PBEsol calculations in VASP are used to identify, among 17 crystals of space group Amm2, a crystal whose mean nearest-neighbour distance equals 2.0174 Å within 0.0400 Å. One candidate is calculated at a time. The table below lists the previously known mean atomic mass of each candidate.

| candidate | mean atomic mass (u) |
|---|---|
| ZrHfAl4O10 | 33.6 |
| TiSnO3 | 42.9 |
| Ti3Ga2Cu3B | 53.8 |
| VWO5 | 45.0 |
| Cs2PdBr3Cl | 92.5 |
| Zn3GaNi3Bi | 81.4 |
| Y2Mn2AlSb | 72.7 |
| MgHf4ZnO10 | 60.2 |
| TaVWN3 | 76.3 |
| Li4SiPCN3 | 14.1 |
| ZnCuSn4O10 | 47.7 |
| MnWC2 | 65.7 |
| Ga4Ag3 | 86.1 |
| Sr2YTaO6 | 54.1 |
| Sc3Al2BN6 | 23.6 |
| CsSnIBr2 | 107.7 |
| LaHfCoAu | 143.3 |

The choice of candidates is guided by earlier results for crystals of space group Amm2, in which those with a higher mean atomic mass mostly show a larger mean nearest-neighbour distance.

1. A value of 1.7182 Å is obtained for Li4SiPCN3, the first candidate.
2. As the result is too low, ZrHfAl4O10 is calculated next, its mean atomic mass of 33.6 u being higher. It yields 1.8846 Å.
3. From a straight line through the two most recent results, a mean atomic mass of about 49.2 u is expected to meet the target. ZnCuSn4O10 (47.7 u) comes closest among those left and gives 2.0063 Å.

This result is within the tolerance, so this crystal was identified as the one sought.